### Which strain along [0001] under uniaxial stress gives Al3Pt2 (P-3m1) the transverse strain we want

Goal: find the strain along [0001] under uniaxial stress at which the transverse strain of Al3Pt2 (P-3m1) is -0.487 %, give or take 0.070 %. The calculations are done with PET-OMat-S in UPET. Runs can only be done at the following settings: -2.4, -1.2, +1.2 and +2.4 %.

The first result, at -1.2 %, is 0.348 %. We know that a crystal that is stretched in one direction usually shrinks across it. With the current value too high, that points toward +2.4 %, which comes out at -0.678 %. From a straight line through the last two points, the target should be at roughly +1.7 %. At +1.2 %, the nearest setting, we get -0.343 %. So the target of -0.487 % is bracketed by two neighbouring settings, +1.2 % and +2.4 %, without either being close enough. The closest result is -0.343 %, for +1.2 %. A linear estimate between the two puts the crossing at about +1.7 %.